For CoSi2 (fluorite), the task is to find the pressure at which the mean nearest-neighbour distance comes to 2.239 Å, give or take 0.003 Å. The runs were done with r2SCAN in the unnamed plane-wave code. One thing to be aware of is that the setting cannot be varied freely. Runs are possible at 0, 5, 10, 15 and 20 GPa and at no other values.

I started at 5 GPa, which gives 2.283 Å. The current result is too high, and pressure usually brings the atoms closer together. Putting those two together, the next setting to try was 15 GPa. It gave 2.251 Å. From the last two runs, a linear estimate gives about 18.8 GPa. Taking the nearest available setting, 20 GPa, the result is 2.238 Å. Since this is within the tolerance, the search is finished, with three runs in total.

The table below collects all of these runs, in the sequence in which they were carried out.

| pressure (GPa) | mean nearest-neighbour distance (Å) |
|---|---|
| 5 | 2.283 |
| 15 | 2.251 |
| 20 | 2.238 |